### Search among crystals that contain tantalum for a target formation energy

Question: which of 12 crystals that contain tantalum has a formation energy of -2.053 eV/atom, within 0.090 eV/atom? The formation energy is calculated with MACE-MPA-0 in MACE 0.3.16, one candidate at a time.

Known mean nearest-neighbour distance, taken from earlier calculations, per candidate:

| candidate | mean nearest-neighbour distance (Å) |
|---|---|
| TaReW (Amm2) | 2.7505 |
| ScTaSn2O6 (Amm2) | 2.0131 |
| TiTa2NbCo8 (R3m) | 2.5050 |
| HfTa3P2C2 (P3m1) | 2.3587 |
| TaCrAlC (P6_3mc) | 2.2026 |
| Ta2N (P-31m) | 2.1604 |
| NaLiTa2O6 (Amm2) | 1.9966 |
| Ca2TaBiO6 (P4/mmm) | 2.2123 |
| TaNbAg2O6 (C2/c) | 2.0722 |
| TaSbO5 (I4mm) | 1.9135 |
| Ta2VMoC2 (P3m1) | 2.1311 |
| TaAlPb2O6 (Fm-3m) | 2.1346 |

The choice follows a trend seen in earlier results for crystals that contain tantalum. There, a larger mean nearest-neighbour distance mostly means a higher formation energy.

First candidate: TaCrAlC, with -0.374 eV/atom. Above the target. A smaller mean nearest-neighbour distance is needed, so TaSbO5 comes next, with 1.9135 Å. Its result is -2.079 eV/atom. This crystal meets the target. Done.